For GaIn3O6 (R3), we search for the biaxial strain in the (0001) plane that gives a mean nearest-neighbour distance of 2.036 Å within 0.001 Å. The runs use PBEsol in VASP 6.6.1. Calculations are available only at -1.5, -0.75, 0, +0.75 and +1.5 %.

A first run at 0 % yields 2.050 Å. The value so far is too high. Since stretching a crystal usually moves its atoms apart, the next run uses -0.75 %. It gives 2.043 Å. The last two runs suggest, by a straight line, about -1.50 %. The closest setting we can use is -1.5 %. It yields 2.036 Å. This is within the tolerance of the target, so the search stops.